### Finding the pressure that gives ZrSe2 (CdI2 type) a target lattice parameter a

The goal is the pressure that brings the lattice parameter a of ZrSe2 (CdI2 type) to 3.684 Å, within 0.002 Å. We calculate with LDA in SIESTA 5.4.2. For this question, the data set offers runs at 0, 0.5, 1 and 2 GPa and nowhere else.

We start at 0 GPa and obtain 3.706 Å.

The value so far is too high. Since pressure usually shortens the lattice parameters, the search moves to 0.5 GPa, which gives 3.695 Å.

The last two runs, joined by a straight line, point to about 1.00 GPa. The closest available setting, 1 GPa, gives 3.684 Å.

This value falls within the tolerance of the target, so the search ends here after three runs.